Sought is the thickness of a film with (010) faces at which CoNiB2 (Amm2) has a surface energy of 3.262 J/m², within 0.006 J/m². Calculations with PBEsol in GPAW 26.7.0 are used. Only 4.3, 5.7, 7.2 and 8.6 Å are supported as settings for new runs.

At 7.2 Å, a value of 3.178 J/m² is obtained. This is too low, and the direction is not yet known, so a second run is made at 4.3 Å. It gives 3.263 J/m². The target of 3.262 J/m² is thus met within the tolerance, and the search is concluded after two runs.